# Working out the biaxial strain in the (0001) plane needed for a given in-plane stress in In2SbAs (R3m)

We wanted to find the biaxial strain in the (0001) plane at which In2SbAs (R3m) had an in-plane stress of 1.43 GPa, give or take 0.20 GPa. For that we ran PET-OMat-S in UPET 0.3.1. Only the settings -2.4, -1.2, +1.2 and +2.4 % are admissible for the calculations.

We started at +1.2 % and got 1.08 GPa.

At this point the value was too low. We knew that more stretching needs more tensile stress, so we moved to +2.4 %, which gave 2.02 GPa.

So the search ended without a setting that hit 1.43 GPa. The results for +1.2 % and +2.4 % sat on either side of it, and no setting lay between those two. Neither was within the tolerance. The nearer was +1.2 %, giving 1.08 GPa. By linear interpolation the target would have been reached at about +1.6 %.